Screening crystals with the fluorite structure for a target bulk modulus

Which of 11 crystals with the fluorite structure has a bulk modulus of 271 GPa, within 9 GPa? The bulk modulus is calculated with PET-MAD-S 1.6 in UPET, one candidate at a time.

Candidates and their mean nearest-neighbour distance, known from earlier calculations:

| candidate | mean nearest-neighbour distance (Å) |
|---|---|
| ZrO2 | 2.201 |
| HfO2 | 2.188 |
| SbO2 | 2.285 |
| BaCl2 | 3.178 |
| SrCl2 | 3.026 |
| TiO2 | 2.078 |
| CaH2 | 2.332 |
| BaF2 | 2.680 |
| PbF2 | 2.567 |
| AuGe2 | 2.712 |
| SnH2 | 2.312 |

Among crystals with the fluorite structure, a larger mean nearest-neighbour distance has mostly gone with a lower bulk modulus in earlier results, and the choice follows this.

First: ZrO2, with a bulk modulus of 245 GPa.

Too low. Next comes TiO2, with a smaller mean nearest-neighbour distance of 2.078 Å, giving 272 GPa.

This crystal is the one looked for, found after two runs.